The density of states near the Fermi level of 13 films that contain silver is calculated one candidate at a time, with PBE in the unnamed plane-wave code, until one reaches 0.70 states/eV per atom within 0.03 states/eV per atom. The table gives the mean nearest-neighbour distance of every candidate from earlier calculations.

| candidate | crystal structure | film | mean nearest-neighbour distance (Å) |
|---|---|---|---|
| Ni2AgAu(010) | C2/m | 8.3 Å | 2.548 |
| ScAg2(110) | I4/mmm | 10.1 Å | 2.895 |
| TiAgGe(10-10) | P-62m | 17.5 Å | 2.618 |
| In3Ag2Au3Pd4(010) | Imm2 | 18.9 Å | 2.849 |
| SrAg2Hg(001) | Cmcm | 3.8 Å | 2.960 |
| Cu2AgSn(100) | – | 7 Å, Cu at the surface | 2.714 |
| AgAuPd(001) | – | 12 Å, Ag at the surface | 2.820 |
| Ag3Pd(100) | I4/mmm | 10.3 Å | 2.841 |
| AgSe(110) | zinc blende | 6.3 Å | 2.531 |
| Ti3ZnAg2Ge3(10-10) | – | 12 Å, Zn at the surface | 2.637 |
| In4CuAg(100) | I422 | 13.8 Å | 2.809 |
| Ti3Ag2PdGe3(10-10) | – | 12 Å, Pd at the surface | 2.565 |
| Cu3AgPt(11-20) | R3m | 4.1 Å | 2.530 |

Within films that contain silver, earlier results show mean nearest-neighbour distance and density of states near the Fermi level mostly moving in opposite directions, a larger mean nearest-neighbour distance with a lower density of states near the Fermi level. This guides the search.

1. First candidate: Ti3Ag2PdGe3(10-10). Its density of states near the Fermi level comes out as 0.77 states/eV per atom.
2. This is too high, so the next candidate has a larger mean nearest-neighbour distance: Ti3ZnAg2Ge3(10-10), with 2.637 Å. It gives 0.68 states/eV per atom.

The result is within the tolerance. This crystal is the one sought, found after two runs.